Among 11 crystals of space group Pnma, which reaches a maximum zone-centre phonon frequency without LO shift of 319 cm⁻¹ to within 10 cm⁻¹? UPET 0.3.1 calculations with PET-OMat-S, one candidate at a time, will tell.

Table: bulk modulus of each candidate, from earlier calculations.

| candidate | bulk modulus (GPa) |
|---|---|
| PtWSi | 229.97 |
| ZnAsS | 41.54 |
| BaHfTe3 | 41.86 |
| HfTaSi | 168.89 |
| CoReP | 271.57 |
| CaCuBi | 47.98 |
| TaVIr | 221.55 |
| ZnSbS | 31.34 |
| NaAgSe | 39.86 |
| NiAgP | 125.46 |
| MnCoB | 210.06 |

Earlier results for crystals of space group Pnma show that those with a higher bulk modulus mostly have a higher maximum zone-centre phonon frequency without LO shift. This guides the choice of candidates. Starting with CaCuBi, the maximum zone-centre phonon frequency without LO shift comes out at 201 cm⁻¹. Below the target. Next is NiAgP, whose bulk modulus is higher at 125.46 GPa, with a result of 319 cm⁻¹. The crystal fits the target 319 cm⁻¹. The search is finished.